### NbP (I4_1md): locating the share of Nb replaced by Ta that yields a chosen volume per atom

The aim is to find the share of Nb replaced by Ta that brings the volume per atom of NbP (I4_1md) to 15.526 Å³, within a tolerance of 0.005 Å³. The calculations are carried out with PBEsol in the unnamed plane-wave code. Only the settings 0, 25, 50, 75 and 100 % were available for the calculations.

Starting at 0 %, the calculation yielded 15.554 Å³. Because the first run was made at the extreme setting and its result was too high, the search can proceed in one direction only. The run at 50 % followed and gave 15.502 Å³. A straight line through the last two runs reaches the target at about 27 %. The nearest available setting, 25 %, gave 15.529 Å³. The target is thus met within the tolerance, and the search concludes.

For reference, all runs are collected in the following table in chronological order.

```
share replaced (%),volume per atom (Å³)
0,15.554
50,15.502
25,15.529
```